### Setting the density of VInSnC (P3m1) by varying the pressure

Which pressure gives VInSnC (P3m1) a density of 6.278 g/cm³, within 0.010 g/cm³? We address this with PBE calculations in GPAW 26.7.0. Calculations are available only at 0, 0.5, 1, 1.5 and 2 GPa.

The initial setting is 2 GPa. It yields 6.354 g/cm³.
The result to date is too high. The next step follows from the fact that pressure raises the density. Setting 1.5 GPa gives 6.303 g/cm³.
The last step approached the target without reaching it. We push on to 0.5 GPa and obtain 6.195 g/cm³.
The results at 0.5 GPa and 1.5 GPa bracket the target. The next run uses 1 GPa, between the two. This yields 6.251 g/cm³.
No available setting meets the target. The neighbouring settings 1 GPa and 1.5 GPa bracket 6.278 g/cm³, but both miss the tolerance. 1.5 GPa comes closest and gives 6.303 g/cm³. A straight line between the two results crosses the target near 1.26 GPa.